### The longitudinal speed of sound of crystals that contain platinum: locating a target value

The task is to find, among 15 crystals that contain platinum, a crystal whose longitudinal speed of sound is 4.63 km/s. A deviation of 0.10 km/s is allowed. The calculations use MACE-MPA-0 in MACE 0.3.16, one crystal after another.

Each candidate comes with a known mean atomic mass, shown in the table.

| candidate | mean atomic mass (u) |
|---|---|
| FeNi4Pt3 (I4/mmm) | 109.5 |
| FeCo2Pt (Pmm2) | 92.2 |
| MnAgPtPb (F-43m) | 141.3 |
| RbPt2S3 (R-3m) | 95.3 |
| NiPtSi (half-Heusler) | 94.0 |
| AlCuAgPt (Pmmm) | 98.4 |
| LiPt8 (I4/mmm) | 174.2 |
| GaIn3Pt2 (P-4m2) | 134.1 |
| NiPtRu2 (Cm) | 114.0 |
| FeCo2Ni4Pt (P-4m2) | 75.4 |
| Al2CoPt (Heusler) | 77.0 |
| NiPd3Pt4Si8 (Pm) | 86.4 |
| NiPtRu2 (Pmmm) | 114.0 |
| Al4CoPtRu2 (Cmmm) | 70.5 |
| PtRhW6 (P4/mmm) | 175.1 |

To choose, we look at earlier results for crystals that contain platinum. There, a lower longitudinal speed of sound mostly goes with a higher mean atomic mass. First we calculate Al2CoPt. This gives 4.98 km/s. The result lies above the target. So we turn to NiPd3Pt4Si8, which has a higher mean atomic mass of 86.4 u. Its value is 5.14 km/s. The value for NiPd3Pt4Si8 went away from the target. The mean atomic mass is clearly not the only factor. The search continues. We are too high. A crystal with a higher mean atomic mass should help. AlCuAgPt has 98.4 u and gives 4.40 km/s. By a linear estimate, the target needs a mean atomic mass of about 94.7 u. The nearest crystal left is RbPt2S3, with 95.3 u. Its value is 2.74 km/s. For RbPt2S3 the value moved the wrong way. The rule of thumb fails here. The mean atomic mass alone does not decide the result. We continue. We are too low. A crystal with a lower mean atomic mass should help. FeCo2Pt has 92.2 u and gives 4.83 km/s. This is too high. So we pick a crystal with a higher mean atomic mass: NiPtSi, with 94.0 u. It gives 4.67 km/s. So this is the crystal we wanted. The search took six runs.